This search looks for a crystal among 12 crystals of space group P4mm whose elastic constant C44 comes to 64 GPa, to within 2 GPa. Each is calculated in turn with PET-OMat-S in UPET 0.3.1. Earlier calculations supply mean nearest-neighbour distance for all candidates, listed below.

\begin{tabular}{lr}
\hline
candidate & mean nearest-neighbour distance (Å) \\
\hline
CoNi4Pd2Pt & 2.5232 \\
Zr2V2SiGe & 2.6296 \\
Hf2Ge2PI & 2.7511 \\
Nb2CrWN2 & 2.1309 \\
MnFe6NiPt2 & 2.5372 \\
Mn2FeNi & 2.4951 \\
Ti2TaAl11Ni2 & 2.7056 \\
HfV2WN2 & 2.1199 \\
Mn3CoNiPd & 2.5404 \\
ScNbGe2Te2 & 2.8385 \\
TaFeNiPt & 2.6057 \\
TaNbRu2 & 2.7114 \\
\hline
\end{tabular}

The choice follows a trend seen before in crystals of space group P4mm. A larger mean nearest-neighbour distance there mostly means a lower elastic constant C44.

The first crystal calculated is Mn2FeNi, with an elastic constant C44 of 127 GPa.

Result too high. Next candidate ScNbGe2Te2, mean nearest-neighbour distance 2.8385 Å, larger than before. Result 60 GPa.

A straight line through the last two results puts the target at a mean nearest-neighbour distance of about 2.8180 Å. Closest remaining: Hf2Ge2PI (2.7511 Å), giving 54 GPa.

Hf2Ge2PI breaks the rule of thumb. Other factors besides mean nearest-neighbour distance matter here. Result too low. Next candidate Zr2V2SiGe, mean nearest-neighbour distance 2.6296 Å, smaller than before. Result 91 GPa.

Straight-line estimate for mean nearest-neighbour distance: 2.7183 Å. Of the remaining crystals, TaNbRu2 (2.7114 Å) comes closest. Result 63 GPa.

This crystal is the one the search was looking for.